**Screening calcium-doped crystals for a given change in volume per atom**

Which of these 14 calcium-doped crystals has a change in volume per atom of 1.11 %, within 0.20 %? We calculate the change in volume per atom with MACE-MPA-0 in MACE, one candidate at a time.

The following table gives the distance to the site's neighbours for each candidate, as obtained in earlier calculations.

```
candidate  crystal structure                                                              defect  mean distance to neighbours (Å)
BaIr2P2               I4/mmm                                          Ca-doped, cell of 25 atoms                           3.6223
SnS2                I4_1/amd                                          Ca-doped, cell of 24 atoms                           2.8338
YNi5                  P6/mmm                                          Ca-doped, cell of 36 atoms                           3.0546
SnO2                P4_2/mnm                                          Ca-doped, cell of 24 atoms                           2.2599
MgMnTe2                P-4m2                                          Ca-doped, cell of 32 atoms                           3.0271
Sc2InN3               I4/mmm                                          Ca-doped, cell of 30 atoms                           2.4059
LiNbO3                   R3c                                          Ca-doped, cell of 40 atoms                           2.3370
YSc2N3                  Immm                                          Ca-doped, cell of 30 atoms                           2.4230
KZnP                P6_3/mmc  Ca-doped, −1% biaxial strain in the (0001) plane, cell of 24 atoms                           3.3317
LuScSi2O7                 C2                                          Ca-doped, cell of 44 atoms                           2.3645
Sc2CdS4               spinel                                          Ca-doped, cell of 28 atoms                           2.6414
Lu4Sb3P                Pm-3m                                          Ca-doped, cell of 32 atoms                           3.0263
Cu2ZnSnS4                I-4                                          Ca-doped, cell of 32 atoms                           2.6485
YP5                   P2_1/m                                          Ca-doped, cell of 36 atoms                           3.0289
```

The search is guided by a trend seen in earlier results for calcium-doped crystals, where a larger distance to the site's neighbours mostly goes with a smaller change in volume per atom.

We begin with Ca-doped LiNbO3, which gives 2.39 %. That is too high, so we turn to a crystal with a larger distance to the site's neighbours: Ca-doped Sc2CdS4, with 2.6414 Å. It gives 1.09 %. This crystal meets the target of 1.11 % within the tolerance, so it is the one we were looking for. The search took two runs.